# Biaxial strain in the (001) plane and the mean nearest-neighbour distance of GaP (zinc blende)

This section determines, by PET-MAD-S 1.6+D3(BJ) calculations in UPET, the biaxial strain in the (001) plane for which the mean nearest-neighbour distance of GaP (zinc blende) is 2.323 Å, within 0.001 Å. Calculations can be carried out only at the following settings: -3, -2, -1 and 0 %.

The initial run is made at 0 % and gives 2.347 Å. At this stage the result was too high. It is known that stretching a crystal usually moves its atoms apart. Accordingly, the search moved to -2 %, where the calculated value was 2.331 Å.

A linear estimate from the last two runs places the target near -3.0 %. The closest available setting is -3 %, which gives 2.323 Å. The result 2.323 Å at -3 % meets the target, and the search ends after three runs.